We want a crystal among 11 crystals of space group R-3m whose density is 6.48 g/cm³ to within 0.20 g/cm³. Each candidate is calculated separately with PBE in CP2K 2026.2. The mean atomic mass of each candidate is known in advance and given below.

<table>
<tr><th>candidate</th><th>mean atomic mass (u)</th></tr>
<tr><td>Ta2Nb2WB5</td><td>78.6</td></tr>
<tr><td>LaAgO2</td><td>69.7</td></tr>
<tr><td>Sc2BiP</td><td>82.5</td></tr>
<tr><td>Si4Ge</td><td>37.0</td></tr>
<tr><td>AlAgTe2</td><td>97.5</td></tr>
<tr><td>Nb5Al2C3</td><td>55.5</td></tr>
<tr><td>Nb2AlC</td><td>56.2</td></tr>
<tr><td>SiGe</td><td>50.4</td></tr>
<tr><td>HgPb3Se4</td><td>142.3</td></tr>
<tr><td>Al3Cu</td><td>36.1</td></tr>
<tr><td>AlNi</td><td>42.8</td></tr>
</table>

Among crystals of space group R-3m, a higher mean atomic mass has mostly gone with a higher density in earlier results, and the search uses this.

The search starts with LaAgO2, which yields 5.78 g/cm³. The result lies below the target. A crystal with a higher mean atomic mass comes next, Sc2BiP (82.5 u), and gives 6.03 g/cm³. A linear estimate from the last two results places the target near a mean atomic mass of 105.5 u. The closest candidate left is AlAgTe2, at 97.5 u, which yields 6.39 g/cm³. The result meets the target, so this crystal ends the search.